At which number of layers does WSeS (R3m) reach an energy above the bulk of 0.628 J/m², within 0.005 J/m²? I worked this out with PBE+D3(BJ) calculations in VASP. Runs are possible at 1, 2, 3 and 5 layers and at no setting in between.

Starting at 5 layers, the calculation gave 0.681 J/m². After the first result came back too high at an end of the range, the search could only go one way. 2 layers was next in line and returned 0.631 J/m². This lands close enough to the target of 0.628 J/m², and the search ended after two runs.